This brief seeks the pressure that brings the band gap of LiCuS (half-Heusler) to 1.653 eV within 0.030 eV, using G0W0@PBE in ABINIT. All structures were relaxed with PBEsol before these calculations. Only the following settings can be calculated: 0, 4, 8 and 12 GPa.

First run: 1.478 eV at 0 GPa. Because the opening run sat at an extreme of the range and fell short, the search can move in one direction only. 8 GPa is next and yields 1.837 eV. From the last two runs, a linear estimate places the target at roughly 3.9 GPa. The run at 4 GPa, the nearest setting, yields 1.673 eV. The result is close enough to the target, and no further runs are needed.